Screening films that contain fluorine by ionisation energy

The search is among 17 films that contain fluorine. The target is an ionisation energy of 9.87 eV, within 0.20 eV. Calculations are made singly, with PBEsol in GPAW 26.7.0.

Earlier work provides mean nearest-neighbour distance for each candidate, as listed in the following table.

```
candidate	crystal structure	film	mean nearest-neighbour distance (Å)
SrCdF4(11-20)	R-3m	7.9 Å	2.30
SrF2(111)	fluorite	10.0 Å	2.48
BaCdPF(100)	P4/nmm	8.6 Å	2.55
CsBiF6(11-20)	–	8 Å, F at the surface	2.14
Sr2Zn2SbAsF2(100)	–	8 Å, Sb at the surface	2.45
BaIF(100)	P4/nmm	9.2 Å	2.88
CsF(110)	rock salt	12.8 Å	2.85
BaCdAsF(100)	P4/nmm	6.6 Å	2.59
Si4F(111)	–	13 Å, H-capped, F at the surface	2.06
SrCaF4(101)	P4/mmm	6.5 Å	2.37
BaZnAsF(100)	P4/nmm	6.3 Å	2.50
PbClF(100)	P4/nmm	6.1 Å	2.57
BaClF(100)	P4/nmm	4.4 Å	2.69
NaAsF6(001)	–	8 Å, F at the surface	1.82
SnF2(111)	fluorite	10.0 Å	2.37
BiF3(010)	Pnma	7.2 Å	2.24
GaF3(10-10)	R-3c	7.2 Å	1.84
```

Earlier results for films that contain fluorine show that those with a larger mean nearest-neighbour distance mostly have a lower ionisation energy. This is used to guide the choice.

The first candidate is CsBiF6(11-20). Its ionisation energy comes out as 9.65 eV.

Too low a value is found. Next comes Si4F(111), whose mean nearest-neighbour distance is smaller, at 2.06 Å. The result is 6.56 eV.

Against the rule of thumb, Si4F(111) led away from the target. Clearly, the mean nearest-neighbour distance does not decide everything. Further candidates are tried. To raise the result, a candidate with a smaller mean nearest-neighbour distance is selected: NaAsF6(001) (1.82 Å), giving 9.84 eV.

This crystal is accordingly the one looked for, and no further crystals are examined.